Which of the crystals that contain molybdenum has the target density of states near the Fermi level?

Using revPBE in Quantum ESPRESSO, we go through 12 crystals that contain molybdenum one by one, looking for a density of states near the Fermi level of 0.296 states/eV per atom within 0.020 states/eV per atom. Before these calculations, all structures were relaxed with PBEsol.

Below is the mean atomic mass for all candidates, known before the search starts.

```
candidate  structure  mean atomic mass (u)
VMoSe5          I4mm                  77.4
WMo           P2_1/m                 139.9
TiMoN         I4_1md                  52.6
ReMo2           Fmmm                 126.0
MoN         P6_3/mmc                  55.0
KMoSO            R3m                  45.8
VMoS5           I4mm                  43.9
VMoO5           I4mm                  32.4
Ta4MoC5         R-3m                  88.0
Cr2Mo5          Fmmm                  83.4
CsGaMo2O6     P4/mmm                  49.1
MoB2            R-3m                  39.2
```

Earlier results for crystals that contain molybdenum show that those with a higher mean atomic mass mostly have a higher density of states near the Fermi level, which helps choose where to look next.

To start, we calculate VMoS5 and get 0.642 states/eV per atom. The value lies above the target, and VMoO5, whose mean atomic mass of 32.4 u is lower, is tried next. The result is 0.294 states/eV per atom. That fits the target of 0.296 states/eV per atom, so this crystal is the answer.